Using PET-OMat-S in UPET, runs at several settings of pressure are made until the volume per atom of CoSi2 (fluorite) lies within 0.030 Å³ of 12.826 Å³. At settings other than 0, 3, 6 and 12 GPa, no runs are possible.

Starting at 3 GPa, the result is 12.639 Å³. The value so far is too low. Since pressure lowers the volume per atom, the next setting is 0 GPa, which gives 12.810 Å³. This is within the tolerance, so the search ends here.